At which share of Rb replaced by W does the Drude plasma energy of Rb (bcc) come to 4.5 eV, to within 0.2 eV? Calculations with PBEsol in VASP 6.6.1 are used to find out. Settings other than 0, 50, 75 and 100 % cannot be run.

At 0 %, the calculated value is 3.8 eV. Because the first run was made at an end setting and gave a value below the target, the search can continue on one side only. The next run uses 75 % and gives 5.4 eV. A straight line through the last two points meets the target at about 33 %, so the next run is at 50 %, the nearest available setting. It gives 4.5 eV. The result is within the tolerance, so no further runs are needed. Total: three runs.

The table below gives the complete sequence of runs.

```
share replaced (%)  Drude plasma energy (eV)
0                                        3.8
75                                       5.4
50                                       4.5
```